**CuSe (P4/nmm): finding the right biaxial strain in the (001) plane for a target density**

Take CuSe (P4/nmm). Which biaxial strain in the (001) plane gives it a density of 6.401 g/cm³, to within 0.008 g/cm³? We'll find out by running PBE+D3(BJ) in VASP. Runs are possible at 0, +0.8, +1.6 and +2.4 %. That's the full list.

First run: 0 %. Result: 6.569 g/cm³.

Right now we are too high. Here is the physics: stretching a crystal usually lowers its density. That points to +1.6 %. The result is 6.454 g/cm³.

Put a straight line through those two points. The target sits at roughly +2.34 %. We run +2.4 %, the nearest setting, and get 6.403 g/cm³.

That is within the tolerance. We stop here.